MoSeS (single layer): minimum direct gap against biaxial strain in its plane

We look for the biaxial strain in its plane at which MoSeS (single layer) has a minimum direct gap of 1.481 eV. A deviation of up to 0.010 eV is accepted. Each run is a PBE+SOC calculation with FLEUR. We did not relax the structures again here. They had already been relaxed with PBE. Only the settings 0, +0.5, +1 and +2 % are available for runs.

At +1 %, the first calculation gives 1.375 eV.

This is too low. One run does not show which way to go, so we try 0 % next. It gives 1.478 eV. This matches 1.481 eV within the tolerance. No further runs are needed.